ZnS (P6_3mc): the biaxial strain in the (0001) plane at which a target mean nearest-neighbour distance is reached

For ZnS (P6_3mc), the biaxial strain in the (0001) plane is to be found at which the mean nearest-neighbour distance comes to 2.3606 Å, with a tolerance of 0.0010 Å. The runs are done with PBE in Quantum ESPRESSO. Runs can be performed at the following settings only: -1.6, -0.8, 0, +0.8 and +1.6 %.

The search is started at -1.6 %, where 2.3396 Å results. It is known that stretching a crystal usually moves its atoms apart. With the current value too low, the search was therefore moved to 0 %, which gave 2.3599 Å. With this, the target of 2.3606 Å is met within the tolerance, and the search is ended.